## Searching crystals that contain oxygen for a target effective hole mass

We search 12 crystals that contain oxygen for an effective hole mass of 1.945 mₑ, with a tolerance of 0.040 mₑ, calculating one candidate at a time with PBE+U in VASP 6.6.1. Before these calculations, all structures were relaxed using PBE. Earlier calculations have already provided the band gap for all the candidates, which are listed here.

| candidate | structure | band gap (eV) |
|---|---|---|
| LaGd3O6 | Pm | 3.83 |
| ScAlO3 | R-3c | 3.94 |
| GdGaO3 | R3c | 3.37 |
| Mg3Zn2O5 | R-3m | 2.85 |
| TiMn2SnO6 | R3 | 1.88 |
| SrAl2SnO6 | Imm2 | 1.28 |
| ScInCu2O4 | P-31m | 1.51 |
| Ti2N2O | Cc | 1.75 |
| GeSn3O8 | Pmmm | 0.54 |
| Hf3GeO8 | Pmmm | 1.41 |
| ScCoO3 | R-3c | 1.53 |
| ScInCu2O4 | P312 | 1.47 |

Earlier results for crystals that contain oxygen show that those with a larger band gap mostly have a smaller effective hole mass, and we use this to guide the choice. Our first candidate, ScInCu2O4 (P312), gives 2.450 mₑ. Since the value is too high, we try Mg3Zn2O5, whose band gap is larger at 2.85 eV. The result is 1.327 mₑ. The last two results, joined by a straight line, point to a band gap near 2.09 eV. We therefore try TiMn2SnO6 (1.88 eV), the nearest remaining candidate, and obtain 1.408 mₑ. Too low. A smaller band gap should help, so ScInCu2O4 (P-31m) is next, with a band gap of 1.51 eV. It gives 1.938 mₑ. That matches the target of 1.945 mₑ within the tolerance, and the search is complete after four runs.